# Which strain along [100] under uniaxial stress gives Zr2Ni (I4/mcm) the wanted volume per atom

This section looks for the strain along [100] under uniaxial stress at which the volume per atom of Zr2Ni (I4/mcm) is 17.78 Å³, within 0.01 Å³. All runs use PBEsol in VASP. Calculations can be carried out only at the following settings: -1.2, 0, +1.2 and +2.4 %.

Starting at 0 %, the result is 17.70 Å³.

Physically, stretching a crystal usually gives it more volume. The value so far being too low, the next run uses +1.2 % and produces 17.74 Å³.

Next, a linear estimate through the last two runs gives about +2.4 %, so the run is made at +2.4 %, the nearest available. It gives 17.78 Å³.

This meets the target of 17.78 Å³ within the tolerance, and no further runs are needed after three runs.